Sought is a crystal among 11 crystals of four elements whose mean nearest-neighbour distance lies within 0.02 Å of 2.18 Å. Calculations use r2SCAN in VASP, one candidate after another. The mean atomic mass of each candidate is already known:

| candidate | mean atomic mass (u) |
|---|---|
| Sn4TeSeS6 (C2) | 72.81 |
| In4B2Sb3As3 (C2) | 89.25 |
| LaY3Zr4O14 (R-3m) | 45.20 |
| Sr2MgSn2O7 (P-42_1m) | 45.75 |
| ScCuSn2O6 (Amm2) | 44.19 |
| Ga2In2AsN3 (Pm) | 60.75 |
| NaNb2AgO6 (R3) | 41.27 |
| Ta2NbPN2 (Pm) | 85.63 |
| Sc2In2Sb3F3 (C2) | 74.18 |
| HfTi2Nb2N5 (R3m) | 53.01 |
| In2Sb2Te3Se3 (Imm2) | 109.29 |

Among crystals of four elements, a higher mean atomic mass has mostly gone with a larger mean nearest-neighbour distance in earlier results, so the search uses this as a guide.

For In2Sb2Te3Se3, the first candidate, the calculation gives 2.91 Å.

That is too high, so a crystal with a lower mean atomic mass comes next: HfTi2Nb2N5, with a mean atomic mass of 53.01 u. It gives 2.17 Å.

The search therefore ends here, after two runs, with the crystal that reaches 2.18 Å.